I ask at which pressure the lattice parameter c of ReSnTe2Se2 (Pm) reaches 7.3915 Å, within 0.0050 Å, and answer it with rev-vdW-DF2 calculations in CP2K 2026.2. Only the settings 0, 1.5, 3 and 4.5 GPa are open to calculation.

I start at 0 GPa and obtain 7.4889 Å. Because pressure usually shortens the lattice parameters, a value that is too high tells me which side to search. I choose 1.5 GPa and obtain 7.4519 Å. A straight line through the last two runs reaches the target at about 3.9 GPa. The nearest setting available is 4.5 GPa, which gives 7.3896 Å. The result falls inside the tolerance, and I stop the search at this point.